I tried to identify which of 13 crystals that contain hafnium has a mean nearest-neighbour distance matching 2.97 Å within 0.01 Å. For this I ran RPBE calculations in VASP, one candidate at a time.

For every candidate the mean atomic mass was known beforehand, as shown in the table.

<table>
<tr><th>candidate</th><th>structure</th><th>mean atomic mass (u)</th></tr>
<tr><td>ZrHf2TaN4</td><td>I-4m2</td><td>85.65</td></tr>
<tr><td>ZrHfSn2O6</td><td>P4/mmm</td><td>60.31</td></tr>
<tr><td>HfWO4</td><td>Cmmm</td><td>71.05</td></tr>
<tr><td>ZrHfAlN3</td><td>P3m1</td><td>56.45</td></tr>
<tr><td>Sc3HfN4</td><td>Pm-3m</td><td>46.17</td></tr>
<tr><td>HfN</td><td>rock salt</td><td>96.25</td></tr>
<tr><td>SrHfAl2O6</td><td>R32</td><td>41.61</td></tr>
<tr><td>ZrHfPb2O6</td><td>P4mm</td><td>78.01</td></tr>
<tr><td>Hf2PN</td><td>R-3m</td><td>100.49</td></tr>
<tr><td>HfTaC2</td><td>P-6m2</td><td>95.87</td></tr>
<tr><td>HfNb3N4</td><td>Pm-3m</td><td>64.15</td></tr>
<tr><td>HfNb3</td><td>P-6m2</td><td>114.30</td></tr>
<tr><td>HfRuSn2O6</td><td>P4/mmm</td><td>61.30</td></tr>
</table>

Since earlier results for crystals that contain hafnium show that a higher mean atomic mass mostly means a larger mean nearest-neighbour distance, I used the mean atomic mass to decide where to look next.

My first calculation was for Hf2PN, with a result of 2.39 Å. Because the result was too low, I looked for a higher mean atomic mass and chose HfNb3 at 114.30 u. I got 2.97 Å. This crystal is the one I was looking for, so the search ended there.